At which biaxial strain in the (11-20) plane does the volume per atom of GdYTe2 (P-6m2) reach 28.95 Å³, within 0.08 Å³? This was determined by PBEsol calculations in VASP 6.6.1. Results can be obtained at -1.2, 0, +1.2 and +2.4 %, but not at intermediate or further settings.

At 0 %, the initial calculation yields 28.76 Å³. So far the value is too low. It is known that stretching a crystal usually gives it more volume. The search therefore continues with +1.2 %, and the result is 29.16 Å³. Neither 0 % nor +1.2 %, the two neighbouring settings whose results enclose 28.95 Å³, comes within the tolerance. The nearer result belongs to 0 % and amounts to 28.76 Å³. A linear estimate between the two points gives about +0.6 % for the target.